The task is to find, among 10 crystals of four elements, one whose effective electron mass is 0.35 mₑ within 0.03 mₑ. The effective electron mass comes from PBEsol calculations in SIESTA, run for one candidate at a time.

The table lists the band gap for each candidate, as obtained in earlier calculations.

| candidate | structure | band gap (eV) |
|---|---|---|
| Ga5InAs5P | P1 | 0.30 |
| TaNbH2O6 | R3 | 2.18 |
| Sc2Ag2TeSe3 | Fmm2 | 1.28 |
| Mg6Te3SeS2 | Cm | 2.06 |
| Zn6Te3SeS2 | Cm | 1.03 |
| Mg2HgTe2Se | Imm2 | 1.16 |
| MgPbSeS | P3m1 | 1.11 |
| Al4In4Sb5As3 | Pmm2 | 0.33 |
| Sr2SiCN4 | C2/m | 1.43 |
| Zn2CdHgTe4 | Cm | 0.53 |

The choice follows a trend seen in earlier results for crystals of four elements: those with a larger band gap mostly have a larger effective electron mass as well.

The first candidate is Zn2CdHgTe4, with an effective electron mass of 0.04 mₑ.

The result is below the target, so I moved to a crystal with a larger band gap, namely Sc2Ag2TeSe3 at 1.28 eV. It gives 0.85 mₑ.

Drawing a straight line through the last two results gives a band gap of roughly 0.82 eV. The closest remaining match is Zn6Te3SeS2 at 1.03 eV, with a result of 0.11 mₑ.

Linearly, the last two results point to a band gap near 1.11 eV. The next candidate is MgPbSeS, whose band gap of 1.11 eV is nearest, and it gives 0.74 mₑ.

The closest we got was 0.11 mₑ for Zn6Te3SeS2. Based on the computed values and the rule the search followed, the band gap we are looking for should lie between 1.03 eV and 1.11 eV. There is no untried candidate in that range, so the search stops here.